Locating a prescribed Fermi velocity within a set of crystals of four elements

Out of 11 crystals of four elements, one is sought whose Fermi velocity equals 6.4 ×10⁵ m/s within 0.2 ×10⁵ m/s. The Fermi velocity is computed candidate by candidate with PW91 in GPAW. The crystal structures were relaxed beforehand with PBE.

The table below lists the candidates together with their mean atomic mass, which is already known.

```
candidate,structure,mean atomic mass (u)
YMgInAu,F-43m,106.25
AlCoNiIr,F-43m,84.21
TaNbAsP,Imm2,94.94
LuScBiSb,R3m,137.67
AlFeAsN,P3m1,42.94
AlFeSbN,P3m1,54.65
AlFePN,P3m1,31.95
AlCoNiRu,F-43m,61.42
MnFeNiCu,Pmmm,58.26
YMgCdAu,F-43m,105.65
NbVCN,P3m1,42.47
```

Earlier results for crystals of four elements show that a higher mean atomic mass mostly goes with a higher Fermi velocity. This trend guides the choice of candidates.

AlFePN is calculated first. The result is 2.7 ×10⁵ m/s. Since the result is too low, a candidate with a higher mean atomic mass is chosen. AlCoNiIr has a mean atomic mass of 84.21 u and gives 2.5 ×10⁵ m/s. For AlCoNiIr, the value moved the wrong way. The mean atomic mass alone does not determine the result. Further candidates are examined. Since the result is too low, a candidate with a higher mean atomic mass is chosen. LuScBiSb has a mean atomic mass of 137.67 u and gives 6.6 ×10⁵ m/s. This is the crystal that was looked for. No further candidate needs to be examined.